Task: find the share of Al replaced by Sc at which the mean nearest-neighbour distance of AlN (P4_2/mnm) reaches 1.8710 Å within 0.0070 Å, using HISS calculations in the unnamed code. Runs are possible only at 0, 25, 50, 75 and 100 %.

First, at 100 %, the result is 2.0833 Å.

Since the first run, at an end setting, already gave a value that is too high, only one side is left. Next: 75 %, giving 1.9886 Å.

The last two runs, joined by a straight line, point to about 44 %. At 50 %, the closest available, the result is 1.9295 Å.

A linear estimate puts the target at about 25 %, so 25 % is next and gives 1.8874 Å.

Right direction, not far enough, so 0 % is next: 1.8534 Å.

The target 1.8710 Å lies between the results for 0 % and 25 %, but neither is within the tolerance. Closest is 25 %, with 1.8874 Å. A straight line between the two reaches the target at about 13 %.